The target is a band gap of 0.316 eV for Ga2S3 (R-3m), with a tolerance of 0.020 eV. The setting varied is pressure, and each point is calculated with r2SCAN+rVV10 in VASP 6.6.1. All structures were taken from an earlier relaxation with r2SCAN+D3(BJ). Runs are restricted to 0, 1.5, 3 and 6 GPa, with no intermediate settings possible.

We start at 0 GPa and obtain 0.498 eV. Since the first run, at the extreme setting, came out too high, the search can only move in one direction. 3 GPa comes next and gives 0.183 eV. A linear estimate from the last two points gives about 1.7 GPa. The closest setting available, 1.5 GPa, gives 0.317 eV. This meets the target within the tolerance, which ends the search.